# Target mean nearest-neighbour distance of SnPb (I-4m2) and the pressure that yields it

Calculations with PBE in SIESTA 5.4.2 determine at which pressure the mean nearest-neighbour distance of SnPb (I-4m2) comes to 3.157 Å within 0.004 Å. The available settings are limited to 0, 1, 2 and 4 GPa.

The first run, at 2 GPa, gives 3.134 Å.

We know that pressure usually brings the atoms closer together. As the present value is too low, the search continues with 0 GPa and obtains 3.181 Å.

The last two runs define a straight line that meets the target at about 1.0 GPa. We therefore calculate at 1 GPa, the nearest option, which gives 3.158 Å.

The result meets the target of 3.157 Å within the tolerance, so the search stops after three runs.